Target for this search: a density of 4.237 g/cm³ for TiSi (Cmmm), within 0.007 g/cm³, set by choosing the biaxial strain in the (001) plane. The runs are done with SCAN in VASP. At present, the calculations can be carried out at -1, 0, +1 and +2 % only.

Starting at +1 %, the calculation gives 4.281 g/cm³.

Our value at this stage is too high, and stretching a crystal usually lowers its density. The next setting is therefore +2 %, with a result of 4.237 g/cm³. The search is complete after two runs, since the value meets the tolerance.